The volume per atom of Zr2TeS3 (Pmn2_1) as a function of biaxial strain in the (010) plane

The question taken up next concerns Zr2TeS3 (Pmn2_1): which biaxial strain in the (010) plane gives it a volume per atom of 23.897 Å³, to within 0.050 Å³? It is settled by calculations with rev-vdW-DF2 in VASP 6.6.1. Calculations are available at -3, -2, -1 and 0 % and at no other settings.

The search opens with a run at 0 %, which gives 24.556 Å³. So far the result is too high. It is known that stretching a crystal usually gives it more volume, and this points the search toward -2 %. The value there is 23.895 Å³. With this result inside the tolerance, the search stops here, having taken two runs. An interpolation between the runs places the exact value of 23.897 Å³ at about -1.99 %.